Searching among films with (0001) faces for a given electron affinity

Calculations with HSE06@PBE, carried out in GPAW 26.7.0 for one candidate after another, are used to find which of 11 films with (0001) faces has an electron affinity of 5.6 eV within 0.1 eV. The crystal structures had been relaxed beforehand with LDA.

The table that follows lists the band gap of each candidate, taken from earlier calculations.

| candidate | crystal structure | film | band gap (eV) |
|---|---|---|---|
| In2O3(0001) | R-3c | 9.6 Å | 3.0 |
| In2S3(0001) | R-3c | 11.6 Å | 1.7 |
| Al3InO6(0001) | – | 9 Å, In at the surface | 3.5 |
| MgCd2Sn3O9(0001) | – | 15 Å, Mg at the surface | 3.3 |
| LiNbO3(0001) | – | 9 Å, Li at the surface | 6.0 |
| Si15Sb2N18(0001) | – | 7 Å, Sb at the surface | 2.4 |
| GeO2(0001) | P3_221 | 9.4 Å | 4.9 |
| Ag3AuS2(0001) | R32 | 11.0 Å | 1.8 |
| Al2O3(0001) | – | 9 Å, Al at the surface | 6.4 |
| SrCd2Sn3O9(0001) | – | 15 Å, Sr at the surface | 3.2 |
| NaLiNb2O6(0001) | – | 9 Å, Na at the surface | 5.5 |

Among films with (0001) faces, a larger band gap has mostly gone together with a smaller electron affinity in earlier results, and the search makes use of this. The search starts with In2O3(0001). Its electron affinity is 4.6 eV. With the last value too low, Ag3AuS2(0001) is taken next, as its band gap (1.8 eV) is smaller. The calculation yields 4.5 eV. Against expectation, the calculation for Ag3AuS2(0001) leads away from the target. Since the band gap does not account for everything, more candidates have to be tried. Being too low, the value points to a smaller band gap. Accordingly, In2S3(0001) (1.7 eV) is calculated next, giving 5.7 eV. That matches the target of 5.6 eV within the tolerance, so this is the crystal that was looked for.